We determine the biaxial strain in the (001) plane at which Ti2NbN3 (Immm) attains a mean nearest-neighbour distance of 2.1267 Å to within 0.0005 Å, using SevenNet-l3i5 in SevenNet. The accessible settings are restricted to 0, +0.75, +1.5 and +2.25 %.

The first run, at +1.5 %, gives 2.1327 Å. +0.75 % is chosen next because the value is too high and stretching a crystal usually moves its atoms apart. This run gives 2.1294 Å. A linear estimate from the last two points places the target near +0.14 %. We run the closest setting, 0 %, and obtain 2.1264 Å. The result is close enough to the target of 2.1267 Å, so no further runs are needed.

The runs, in the order carried out, are collected in the following table.

```
strain (%)  mean nearest-neighbour distance (Å)
1.5                                      2.1327
0.75                                     2.1294
0                                        2.1264
```